At which isotropic strain does CdSe (zinc blende) reach a pressure of −3.9 GPa, within 0.2 GPa? This is determined by calculations with PBEsol in the unnamed code. Runs exist for -3, -2.5, -2, -1.5, -1, -0.5, +0.5, +1, +1.5, +2.5 and +3 % only. Other settings are not covered.

The search starts at −1 %, which gives 1.7 GPa. +1.5 % is chosen next. The value so far is too high, and compressing the lattice raises the pressure. The run with +1.5 % gives −2.1 GPa. The last two runs, joined by a straight line, give an estimate of +2.68 %. At +2.5 %, the nearest setting available, the result is −3.2 GPa. A straight line through the last two runs reaches the target at about +3.14 %. The nearest available setting is +3 %, which gives −3.8 GPa. That lies within the tolerance, so no further runs are made.